Aim: find the pressure at which CuBr (zinc blende) has a volume per atom of 22.02 Å³, within 0.04 Å³, using PBE+D3 in SIESTA 5.4.2. Calculations can be done at 0, 0.5, 1, 1.5 and 2 GPa and at no other settings.

At 0.5 GPa, the first run gives 22.63 Å³. Pressure lowers the volume per atom. With the current value too high, the next setting is 1.5 GPa, which yields 22.20 Å³. From the last two runs, a straight line points to about 1.92 GPa. Running at the nearest setting, 2 GPa, gives 22.00 Å³. That is close enough to the target of 22.02 Å³, and the search stops after three runs.